The aim is a mean nearest-neighbour distance of 2.158 Å for ZrTiN2 (Cmmm), within 0.001 Å, by changing the biaxial strain in the (010) plane. Each setting was calculated with r2SCAN, using VASP. Keep in mind that we can only run the calculations at -1, -0.5, 0, +0.5 and +1 %, so the answer has to be one of those settings.

Starting at +0.5 %, the value is 2.169 Å. The current result is too high, and stretching a crystal usually moves its atoms apart. Putting those two together, the next setting to try was -0.5 %. It gave 2.158 Å. This is close enough to the target of 2.158 Å, and the search ends after two runs.